Calculations with PBEsol, performed in VASP 6.6.1, were used to establish at which biaxial strain in the (001) plane the minimum direct gap of ScAlN2 (P-4m2) came to 2.924 eV within a tolerance of 0.006 eV. No settings other than -2.4, -1.6, -0.8 and 0 % could be used for the runs.

The initial setting was 0 %, for which 2.845 eV was obtained. Because the opening run sat at an extreme of the range and its result fell short of the target, the search continued from the one side left open. Setting −0.8 % was tried next and yielded 2.880 eV. A linear estimate from the last two runs placed the target near −1.81 %. The run was made at the closest available setting, −1.6 %, and gave 2.920 eV. The value was within the tolerance, so the search concluded after three runs.